In this example, the question is at which strain along [110] under uniaxial stress the minimum direct gap of AlGa2As3 (I-4m2) reaches 0.639 eV, within 0.009 eV. To answer it, we run calculations with PBE in VASP. Before you choose, check which settings are available. The calculations exist only for 0, +1, +2 and +3 %.

As a first run, we take +3 %. This gives 0.463 eV.

Because we started at an extreme setting and the result was too low, there is only one direction left to go. Next comes +2 %, which gives 0.524 eV.

A straight line through the last two runs reaches the target at about +0.1 %. The nearest available setting is 0 %, which gives 0.635 eV.

Here the result matches the target of 0.639 eV within the tolerance, and the search ends.